Among 16 crystals with the rock-salt structure, one with a Fermi velocity of 5.2 ×10⁵ m/s is sought. The tolerance is 0.3 ×10⁵ m/s. Candidates are calculated one after another with PW91 in VASP.

The volume per atom of each candidate is known from earlier calculations. The table lists these values.

```
candidate  volume per atom (Å³)
NbC                       11.48
ZrN                       12.15
SnSb                      29.73
InAs                      23.79
InSb                      29.08
TaN                       10.84
NbP                       16.54
SnP                       21.95
GaAs                      19.69
WP                        15.39
TiN                        9.59
InBi                      31.73
InP                       21.28
SiC                        8.37
SnAs                      24.52
HfN                       11.68
```

Among crystals with the rock-salt structure, a larger volume per atom mostly goes with a higher Fermi velocity. The search uses this to pick candidates. InBi is calculated first. It gives 10.6 ×10⁵ m/s. The result is too high. So the search turns to a smaller volume per atom. The choice is WP, at 15.39 Å³. Its result is 5.0 ×10⁵ m/s. This value is close enough to the target. No further crystal is checked.